Searching point defects in crystals that contain selenium for a target change in volume per atom

Among 11 point defects in crystals that contain selenium, we look for a change in volume per atom of −4.08 %, give or take 0.20 %. The candidates are calculated one after another using rVV10 in the unnamed plane-wave code.

Here is the distance to the site's neighbours of each candidate, as found in earlier calculations.

| candidate | crystal structure | defect | mean distance to neighbours (Å) |
|---|---|---|---|
| Ge3SnSe3S | Pm | Br-doped, cell of 32 atoms | 2.9760 |
| Zr3TiTe7Se | P3m1 | I-doped, cell of 36 atoms | 3.0325 |
| W2Mo2Te7Se | Pm | Bi-doped, cell of 24 atoms | 2.8918 |
| Pt5Te2Se8 | P-3m1 | S-doped, cell of 45 atoms | 2.5168 |
| SnSe2 | CdI2 type | Ir-doped, cell of 27 atoms | 2.5489 |
| GeBi2Sb2Se7 | P3m1 | Pb-doped, cell of 36 atoms | 3.0821 |
| Se | P3_121 | 5.56% Cu | 2.4754 |
| ZrMoSe4 | P-6m2 | P-doped, cell of 24 atoms | 2.5577 |
| Ga3InSe4 | P3m1 | Sn-doped, cell of 32 atoms | 2.7351 |
| PtSe2 | CdI2 type | Mg-doped, cell of 27 atoms | 2.6682 |
| Ge7SnSe8 | Cm | Cl-doped, cell of 32 atoms | 2.8960 |

Earlier results give us a hint for point defects in crystals that contain selenium. Those whose distance to the site's neighbours is larger mostly have a change in volume per atom that is larger, so we pick candidates with that in mind.

Our first calculation is for Sn-doped Ga3InSe4, and it gives a change in volume per atom of 0.81 %. That is too high, so the next candidate should have a smaller distance to the site's neighbours: Se with 5.56% Cu, with 2.4754 Å. It gives −4.00 %. With this result within the tolerance, we have found our crystal after two runs in total.